### Finding a crystal with a given band gap among films with (11-20) faces

This search asks which of 12 films with (11-20) faces reaches a band gap of 2.21 eV, within 0.10 eV. We use PBEsol in Quantum ESPRESSO 7.5 and calculate one candidate at a time.

For each candidate, the mean nearest-neighbour distance is known from previous calculations. These values are collected here.

```
candidate          crystal structure    film  mean nearest-neighbour distance (Å)
PtRh(11-20)                     R-3m   6.8 Å                               2.6110
GePb4Te4Se(11-20)                R3m   6.6 Å                               2.8386
Na2TaNbO6(11-20)                 R-3   8.2 Å                               1.9853
TiO2(11-20)                   P6_222   6.7 Å                               1.8098
CdHg2S3(11-20)                  P3m1   4.2 Å                               2.4513
ScAlN2(11-20)                   P3m1  10.0 Å                               1.9040
ZrHfRu2Sb2(11-20)                R3m   4.4 Å                               2.4830
La2ScAlO6(11-20)                 R-3   8.3 Å                               1.9968
WMo2N3(11-20)                  P-6m2   8.5 Å                               2.0981
TaP(11-20)                   WC type  16.4 Å                               2.4935
BaHfN2(11-20)                    R3m   3.6 Å                               2.2365
AlGaO3(11-20)                    R3c   7.3 Å                               1.8475
```

A useful guide here comes from earlier results for films with (11-20) faces. In these, a larger mean nearest-neighbour distance is mostly found together with a smaller band gap, and we chose candidates accordingly.

The first candidate is WMo2N3(11-20), and its band gap comes out as 0.00 eV.

We need to bring the value up, so the next crystal should have a smaller mean nearest-neighbour distance. We pick TiO2(11-20) (1.8098 Å) and get 2.76 eV.

Drawing a straight line through the last two results, we expect the target near a mean nearest-neighbour distance of 1.8673 Å. The closest remaining candidate is AlGaO3(11-20) (1.8475 Å), which yields 2.28 eV.

That matches the target of 2.21 eV, and so this crystal is the one sought. The search took three runs in total.